### Searching among crystals that contain lead for a given formation energy

The task was to find which of 10 crystals that contain lead had a formation energy of -0.71 eV/atom, within 0.06 eV/atom. The formation energy was calculated with PBEsol in the unnamed code for one candidate at a time. The known mean atomic mass of the candidates is listed in the next table.

\begin{tabular}{lrr}
\hline
candidate & structure & mean atomic mass (u) \\
\hline
GePb & I-4m2 & 140 \\
VHgPb3P4 & P-43m & 111 \\
Pb3Te2S & Cmcm & 151 \\
ZnPbSeS & R3m & 96 \\
Lu2Pb2O7 & C2/m & 80 \\
ZnPdRuPb & P4mm & 120 \\
ZnPb6Te7 & R-3m & 157 \\
MoPb2 & I4/mmm & 170 \\
TiPb2O6 & C222 & 62 \\
In3Ru2Pb & Pmma & 126 \\
\hline
\end{tabular}

Earlier results showed a trend for crystals that contain lead: those with a higher mean atomic mass mostly had a higher formation energy. This guided which candidate was tried. The first candidate was GePb, with a calculated formation energy of 0.27 eV/atom. The value was too high. The next candidate therefore had a lower mean atomic mass: ZnPbSeS, with 96 u, which gave -0.46 eV/atom. A linear estimate based on the last two results gave a mean atomic mass of about 81 u. The closest remaining candidate, Lu2Pb2O7 at 80 u, gave -2.00 eV/atom. In total, three runs were made. Judging from the results and the rule used for the search, the mean atomic mass of the wanted crystal was expected to lie between 80 u and 96 u. None of the remaining candidates had a mean atomic mass in this range, so the search ended there. The closest value had been -0.46 eV/atom, obtained for ZnPbSeS.